The aim is to find, among 11 crystals that contain germanium, one with a minimum direct gap of 2.896 eV, within 0.200 eV. Candidates are calculated one after the other with GLLB-SC in GPAW 26.7.0. The crystal structures were relaxed beforehand with PBEsol.

Known beforehand for all candidates is the mean atomic mass, given here:

| candidate | structure | mean atomic mass (u) |
|---|---|---|
| Si4GePbN8 | F-43m | 36.02 |
| SiGeO4 | P2 | 27.45 |
| Si5Ge | Imm2 | 35.51 |
| TiGeO4 | Pmn2_1 | 30.75 |
| Mg2GeO4 | spinel | 26.46 |
| SrGaGeH | P3m1 | 57.75 |
| SrAlGeH | P3m1 | 47.06 |
| MgGeO3 | R-3 | 28.99 |
| Si3GeO8 | Cmmm | 23.74 |
| SiGe | P6_3/mmc | 50.36 |
| Si4GeSn | Imm2 | 50.61 |

For crystals that contain germanium, earlier results link a higher mean atomic mass to a smaller minimum direct gap in most cases. Candidates are chosen with this in mind.

First, SiGeO4 is calculated. Result: 7.524 eV.

Since the value is above the target, the search moves to a higher mean atomic mass. SrAlGeH, at 47.06 u, yields 2.080 eV.

The value is too low. The candidate Si4GePbN8 has a lower mean atomic mass, 36.02 u, and its result is 3.155 eV.

No match was found in this search. Based on the computed values and the rule used to pick candidates, the crystal sought should have its mean atomic mass between 36.02 u and 47.06 u. The untried candidates all lie outside this range. Si4GePbN8 came closest, with 3.155 eV.